## Screening of crystals that contain gallium for a target band gap

The search covers 9 crystals that contain gallium, with the aim of finding a band gap of 2.939 eV (tolerance 0.100 eV). Candidates were calculated one after another with r2SCAN in the unnamed plane-wave code. The mean nearest-neighbour distance of each candidate, taken from earlier calculations, is listed below.

| candidate | structure | mean nearest-neighbour distance (Å) |
|---|---|---|
| AlGa3O6 | R3 | 1.901 |
| AlGaBiP | P3m1 | 2.470 |
| Ga3BiP2 | P3m1 | 2.417 |
| Zn3Ga2Ag3 | Pmm2 | 2.728 |
| AlGa2N3 | P6_3mc | 1.917 |
| GaN | P4_2/mnm | 1.916 |
| Ga4Co6GeSn3 | C2 | 2.458 |
| Al2Ga2AsP3 | Fmm2 | 2.377 |
| Cs2LiGaH4F2 | C2/m | 2.051 |

The choice of candidates relied on earlier results for crystals that contain gallium, in which the band gap is mostly smaller where the mean nearest-neighbour distance is larger.

The search starts with AlGaBiP, which gives 0.000 eV. This is below the target, so a crystal with a smaller mean nearest-neighbour distance was chosen next: AlGa2N3, whose mean nearest-neighbour distance is 1.917 Å. It gives 2.996 eV. The result matches the target of 2.939 eV within the tolerance, so this is the crystal sought.